The question is which of 14 crystals that contain indium has a Young's modulus of 77 GPa, within 8 GPa. The Young's modulus is calculated for one candidate at a time with MACE-MPA-0+D3(BJ) in MACE.

Values of mean nearest-neighbour distance, known for each candidate from previous calculations, are summarised in the following table.

<table>
<tr><th>candidate</th><th>mean nearest-neighbour distance (Å)</th></tr>
<tr><td>InAs (zinc blende)</td><td>2.65</td></tr>
<tr><td>Al5Ga2InTe3Se5 (Pm)</td><td>2.51</td></tr>
<tr><td>YAl2InO6 (Cm)</td><td>1.86</td></tr>
<tr><td>Al2GaIn2P5 (Pm)</td><td>2.41</td></tr>
<tr><td>Mg2Zn4GaIn3O12 (Pm)</td><td>2.00</td></tr>
<tr><td>Sc3Ga2InN6 (C2/m)</td><td>2.16</td></tr>
<tr><td>AlIn2Si3C3N3 (P31m)</td><td>1.88</td></tr>
<tr><td>Ga2In2Sb3As (R3m)</td><td>2.66</td></tr>
<tr><td>InCuO2 (R-3m)</td><td>1.94</td></tr>
<tr><td>InBi2SbTe6 (Pm)</td><td>3.02</td></tr>
<tr><td>AlIn3B2As4P2 (C2)</td><td>2.32</td></tr>
<tr><td>Ga3In3Sb4As2 (Cm)</td><td>2.61</td></tr>
<tr><td>ScAl2InN4 (Pm)</td><td>1.94</td></tr>
<tr><td>ZnAlInO4 (Imma)</td><td>1.98</td></tr>
</table>

Among crystals that contain indium, a larger mean nearest-neighbour distance has mostly been found together with a lower Young's modulus in earlier results. The choice of the next candidate was guided by this.

1. The search is started with Ga2In2Sb3As. Its Young's modulus is found to be 56 GPa.
2. The result is below the target. Ga3In3Sb4As2, whose mean nearest-neighbour distance is smaller (2.61 Å), is calculated next, and 56 GPa is obtained.
3. Since the value is too low, a smaller mean nearest-neighbour distance is looked for. Al5Ga2InTe3Se5 (2.51 Å) is chosen and gives 41 GPa.
4. With Al5Ga2InTe3Se5, the result moved away from the target instead of toward it. The mean nearest-neighbour distance is evidently not all that counts, and further candidates are tried. Since the value is too low, a smaller mean nearest-neighbour distance is looked for. AlIn3B2As4P2 (2.32 Å) is chosen and gives 72 GPa.

The target of 77 GPa is met within the tolerance, so this crystal is the one that was looked for.